The question here is which of 15 crystals that contain phosphorus has a density of 3.980 g/cm³, to within 0.100 g/cm³. I calculated the density of the candidates one after another with GFN1-xTB, using tblite. The following table lists the mean atomic mass, already known for every candidate.

```
candidate      structure  mean atomic mass (u)
B4PN3              Pm-3m                 14.53
AlGaIn2AsP3           Cm                 61.77
AlGa4SbP4             Cm                 55.15
AlGa2As2P             P1                 57.87
Ga8As7P               Pm                 69.58
In6SbAsP4             Pm                 84.12
Al5InAs2P4            Cm                 43.62
Ga5As2P3           I-4m2                 59.14
InB4P5                Cm                 31.29
AlGa2In3As3P3       P31m                 69.05
AlB3P2N2           P-6m2                 18.67
Al4As3P             Pmm2                 45.46
In4AsP3             R-3m                 78.39
B2PN                Ima2                 16.65
Al3BP4             P-43m                 26.96
```

Among crystals that contain phosphorus, a higher mean atomic mass has in earlier calculations mostly gone together with a higher density, and I relied on this to choose the next candidate.

1. I started the search with Ga8As7P, whose density came out as 4.843 g/cm³.
2. This is too high, so I turned to a crystal with a lower mean atomic mass: Al4As3P, whose mean atomic mass is 45.46 u. It gave 3.505 g/cm³.
3. A straight line through the last two results puts the target at a mean atomic mass of about 54.02 u. Of the remaining candidates, AlGa4SbP4 comes closest, at 55.15 u, and it gave 3.940 g/cm³.

The crystal thus meets the criterion, and the search was complete after three runs.